The question here is at which share of Cd replaced by Zn the volume per atom of Cd5SeS4 (Imm2) reaches 22.160 Å³, within 0.300 Å³. I answered it with PBE calculations in SIESTA. I could run the calculations only at the following settings: 0, 20, 60, 80 and 100 %.

A first run at 100 % resulted in 21.199 Å³. At the extreme setting used first, the result came out too low. This left settings on one side only, and the following run, at 60 %, gave 23.389 Å³. A linear estimate from the last two results puts the target near 82 %. I used the closest available setting, 80 %, which gave 22.307 Å³. Since this value lies within the tolerance, no further runs were needed, and the search took three runs in total.